Finding the biaxial strain in the (001) plane at which CaCdCo4O8 (F-43m) reaches a target volume per atom

This search varies the biaxial strain in the (001) plane for CaCdCo4O8 (F-43m) until its volume per atom comes within 0.008 Å³ of 10.879 Å³. Each run uses SevenNet-0 in SevenNet. Runs are possible only at -2, -1, 0, +1 and +2 %.

The first try uses -1 % and yields 10.921 Å³. With the value too high, the search turns to -2 %, because stretching a crystal usually gives it more volume. The run gives 10.875 Å³.

The result is close enough to the target of 10.879 Å³. The search stops here. Between the runs, an interpolation puts exactly 10.879 Å³ at about -1.91 %.